Finding a crystal with a target minimum direct gap among crystals that contain tellurium

We searched 10 crystals that contain tellurium for one with a minimum direct gap of 0.60 eV, to within 0.06 eV. Candidates were calculated one after the other with r2SCAN in the unnamed plane-wave code. The following table lists the formation energy of each candidate, taken from earlier calculations.

| candidate | formation energy (eV/atom) |
|---|---|
| MoTeO6 (P4/mbm) | -1.415 |
| CdPb3Te2Se2 (R3m) | -0.562 |
| In2GeTe (I-42d) | -0.248 |
| Ca2AlAgTe4 (I-42m) | -0.998 |
| Zn2AlAgTe4 (I-42m) | -0.497 |
| Cd3Te2Se (Imm2) | -0.624 |
| Zn4CdTeSe4 (Imm2) | -0.754 |
| NaSbTe2 (P3m1) | -0.414 |
| MgZn5Te5S (P3m1) | -0.658 |
| MgZnTe2 (Pmc2_1) | -0.794 |

In earlier results for crystals that contain tellurium, the formation energy and the minimum direct gap mostly move in opposite directions, so that a higher formation energy goes with a smaller minimum direct gap. We use this to pick candidates.

The first candidate is In2GeTe, whose minimum direct gap comes out as 0.17 eV. The value lies below the target. A crystal with a lower formation energy is therefore next: Zn2AlAgTe4, whose formation energy is -0.497 eV/atom. It gives 1.58 eV. Fitting a straight line to the last two results gives a formation energy of about -0.324 eV/atom for the target. The next candidate is NaSbTe2 (-0.414 eV/atom), the nearest one remaining, which gives 0.55 eV. This crystal therefore meets the requirement, and no further candidates need to be calculated.